## Identifying a crystal with a prescribed density among crystals of space group Pm-3m that contain carbon

We searched among 9 crystals of space group Pm-3m that contain carbon for one with a density of 4.24 g/cm³, within 0.20 g/cm³, calculating the density with optB88-vdW in CP2K for one candidate at a time. Each candidate's mean atomic mass was known beforehand and is given in the table below.

\begin{tabular}{lr}
\hline
candidate & mean atomic mass (u) \\
\hline
Ti3AlC & 37 \\
Ta3AlC & 116 \\
Lu3InC & 130 \\
Sc3AlC & 35 \\
Ti3AuC & 71 \\
Y3GaC & 70 \\
Ti3TlC & 72 \\
Y3AlC & 61 \\
ZrRu3C & 81 \\
\hline
\end{tabular}

Since earlier results for crystals of space group Pm-3m that contain carbon show that a higher density is mostly found where the mean atomic mass is higher, the search was directed accordingly.

1. The initial calculation, for Ta3AlC, gives 12.28 g/cm³.
2. The value exceeds the target, and we therefore selected Ti3AlC, whose mean atomic mass of 37 u is lower. Its calculation gives 4.15 g/cm³.

For Ti3AlC, we obtain 4.15 g/cm³, which meets the target, so no further candidates were calculated beyond the two runs already made.